The question here concerns Ga2O3 (C2/m): what strain along [001] under uniaxial stress brings its density to 5.882 g/cm³, give or take 0.005 g/cm³? Calculations with PBEsol, carried out in VASP 6.6.1, provide the answer. The calculations, however, can only be carried out at -2.4, -1.2, 0, +1.2 and +2.4 %, and at no other settings.

Starting at −1.2 %, we obtain 5.908 g/cm³. The result up to this point is too high. It is known that stretching a crystal usually lowers its density, so the setting has to be shifted accordingly, and with 0 % the calculation gives 5.885 g/cm³. With this result inside the tolerance, the search stops, having taken two runs in total.